The aim is to find which of 9 films that contain barium has an ionisation energy of 3.13 eV, within 0.08 eV, calculating one candidate at a time with PBE in Quantum ESPRESSO 7.5. Relaxation of the structures had been done with PBEsol before this step. From earlier calculations, band gap is already known for each candidate:

| candidate | crystal structure | film | band gap (eV) |
|---|---|---|---|
| BaSeO3(100) | P2_1/m | 8.9 Å | 4.0 |
| BaO(110) | rock salt | 9.8 Å | 1.3 |
| BaH2(001) | Pnma | 7.8 Å | 2.7 |
| BaTe(110) | rock salt | 19.7 Å | 1.2 |
| Ba2PtH6(110) | Cmce | 8.2 Å | 2.1 |
| BaSnS2(010) | – | 12 Å, Ba at the surface | 1.8 |
| BaSrI2F2(11-20) | R-3m | 8.5 Å | 3.4 |
| Ba2CuO3(010) | Immm | 8.2 Å | 0.7 |
| BaSn2PbS4(010) | – | 12 Å, Pb at the surface | 1.8 |

Guiding the choice is a rule from earlier results for films that contain barium: a larger band gap mostly comes with a higher ionisation energy. A first calculation on Ba2PtH6(110) yields 3.73 eV. Too high. Next is BaTe(110), whose band gap of 1.2 eV is smaller, with a result of 3.94 eV. That is further from the target than before, so the band gap of BaTe(110) did not predict it well. The search continues. Since the result is too high, Ba2CuO3(010) is chosen next for its smaller band gap of 0.7 eV, and it gives 3.09 eV. Being within the tolerance, this crystal concludes the search.